The goal is a minimum direct gap of 4.144 eV, within 0.100 eV, found among 12 crystals that contain molybdenum. The minimum direct gap of each candidate is calculated in turn with HSE06@PBE in GPAW 26.7.0. Before the calculations, each structure was relaxed with rev-vdW-DF2. Already known for all candidates is the mean atomic mass, listed below.

\begin{tabular}{lr}
\hline
candidate & mean atomic mass (u) \\
\hline
WMoSe4 (P-3m1) & 99 \\
WMo3Te6Se2 (Pm) & 116 \\
WMo3O12 (Cm) & 41 \\
WMo3Te6Se2 (P3m1) & 116 \\
Mo2TeS3 (Pmn2\_1) & 69 \\
WMo3Te3Se5 (P3m1) & 104 \\
MoBr2O2 (Cc) & 58 \\
WMoO6 (Pmc2\_1) & 47 \\
Mo4TeSe4S3 (Pm) & 77 \\
WMoSe4 (Pmma) & 99 \\
Mo4Te3Se5 (Pm) & 97 \\
WMoTe2SeS (P3m1) & 108 \\
\hline
\end{tabular}

We can use a trend seen before in crystals that contain molybdenum: a higher mean atomic mass mostly comes with a smaller minimum direct gap. It points to the next candidate. The first candidate is WMoO6. Its minimum direct gap comes out at 3.903 eV. That is below the target. A crystal with a lower mean atomic mass should help, so WMo3O12 (41 u) is next, giving 4.079 eV. Found it after two runs. The search ends.